The task is to find, among 11 crystals of three elements, a crystal whose bulk modulus is 102.5 GPa, within 5.0 GPa. Each candidate is calculated in turn with rigid-ion Morse as implemented in LAMMPS. Earlier calculations provide the mean nearest-neighbour distance for every candidate. These values are collected below.

```
candidate,mean nearest-neighbour distance (Å)
Sr6ZrO8 (Fm-3m),2.3436
ZnCoO2 (P3m1),1.9692
CrFeO3 (R32),1.9276
Mg4ZnO5 (R-3m),2.1107
SrCa3O4 (C2/m),2.3995
SrCaO2 (P-6m2),2.4682
Sr3Al2O6 (I4/mmm),2.0335
Mg3Zn4O7 (Imm2),1.9671
Ba2TiO4 (I4/mmm),2.1953
Al2NiO4 (spinel),1.9159
BaSiO3 (cubic perovskite),2.0801
```

In crystals of three elements, as earlier results show, those with a larger mean nearest-neighbour distance mostly have a lower bulk modulus. The search is directed accordingly.

A first calculation for BaSiO3 yields 199.0 GPa. This is too high, so a crystal with a larger mean nearest-neighbour distance comes next: SrCa3O4, whose mean nearest-neighbour distance is 2.3995 Å. It gives 105.5 GPa. The search thus ends with this crystal, which meets the target within the tolerance.